# Search over pressure for a chosen lattice parameter a of Si5Sn7 (P3m1)

The lattice parameter a of Si5Sn7 (P3m1) was to be brought to 4.2212 Å, within 0.0020 Å, by choosing the pressure. Each run used PBEsol in VASP. Runs were possible only at 0, 0.5, 1 and 1.5 GPa.

Run 1 was made at 0.5 GPa and gave 4.2339 Å. It is known that pressure usually shortens the lattice parameters. Because the current value was too high, 1 GPa was chosen next. It gave 4.2203 Å. This was close enough to 4.2212 Å to end the search. In total it took two runs.